We want the biaxial strain in the (100) plane at which AlGaIn2As4 (Pmm2) has a density of 5.14 g/cm³, give or take 0.01 g/cm³. The runs below use PET-MAD-S 1.6 in UPET. The choice is limited to -2.4, -1.6, -0.8 and 0 %, so any answer has to be one of those.

The first run, at 0 %, gives 5.09 g/cm³. At this point the result is too low. The physics helps here: stretching a crystal usually lowers its density. So −1.6 % is the sensible next step, and it returns 5.20 g/cm³. A straight line through the last two runs reaches the target at about −0.73 %. The nearest available setting is −0.8 %, which gives 5.14 g/cm³. The result is within the tolerance around the target, which ends the search after three runs.